Matching a wanted electron affinity within films with (11-20) faces that contain nitrogen

Here the goal is an electron affinity of 3.71 eV, to within 0.08 eV, among 11 films with (11-20) faces that contain nitrogen. I did the calculations one by one with PBE in GPAW. The table below lists the band gap of every candidate, as known from earlier calculations.

\begin{tabular}{lrrr}
\hline
candidate & crystal structure & film & band gap (eV) \\
\hline
ZnSiN2(11-20) & R3m & 6.1 Å & 1.409 \\
ScInN2(11-20) & R-3m & 9.9 Å & 0.400 \\
In2AsN(11-20) & P3m1 & 5.9 Å & 0.342 \\
YAl3N4(11-20) & P3m1 & 6.5 Å & 2.182 \\
GaAlN2(11-20) & P3m1 & 6.3 Å & 2.187 \\
InN(11-20) & wurtzite & 10.7 Å & 0.342 \\
BN(11-20) & wurtzite & 5.1 Å & 3.928 \\
AlCuNCl(11-20) & P3m1 & 6.5 Å & 1.457 \\
CaHfPN(11-20) & R3m & 7.0 Å & 0.920 \\
YScInN3(11-20) & P3m1 & 10.1 Å & 0.961 \\
Al2InP2N(11-20) & P3m1 & 7.5 Å & 1.157 \\
\hline
\end{tabular}

I chose the next candidate using a trend from earlier results: for films with (11-20) faces that contain nitrogen, a larger band gap mostly means a smaller electron affinity.

The first run, on In2AsN(11-20), gives 4.61 eV.

Since the value is too high, the next choice is AlCuNCl(11-20), whose band gap is larger at 1.457 eV. The result is 3.78 eV.

That matches 3.71 eV, so this is the crystal I was after, found in two runs.